We seek the strain along [100] under uniaxial stress at which Al3NiPtMo (Amm2) has a volume per atom of 13.85 Å³, within 0.01 Å³. The calculations use r2SCAN in VASP 6.6.1. The available settings are -2.4, -1.2, 0, +1.2 and +2.4 %. No others can be used.

We start at 0 %. The result is 13.81 Å³. The value so far is too low. We know that stretching a crystal usually gives it more volume. The next setting is therefore +2.4 %. It gives 13.90 Å³. The linear estimate from the last two runs is about +1.1 %. We run the nearest setting, +1.2 %. The result is 13.85 Å³. This is within the tolerance. The search ends.